## Adjusting the biaxial strain in the (001) plane to give CsLiSnN2 (P-4m2) a chosen band gap

For CsLiSnN2 (P-4m2), the task is to find the biaxial strain in the (001) plane at which the band gap comes to 1.025 eV, give or take 0.010 eV. The runs were done with G0W0@PBE in ABINIT 10.8.3. Before these calculations, the structures were relaxed with PBEsol, which is a different method from the one used for the values here. Keep in mind that we can only run the calculations at -0.5, 0, +0.5 and +1 %, so the answer has to be one of those settings.

I started at 0 %, which gives 1.174 eV. That lies above the target, and from one run there is no way to know the right direction. So I checked -0.5 %, and it gives 1.252 eV. From the last two runs, a linear estimate gives about +0.96 %. Taking the nearest available setting, +1 %, the result is 1.020 eV. That is close enough to 1.025 eV, so no further runs were needed.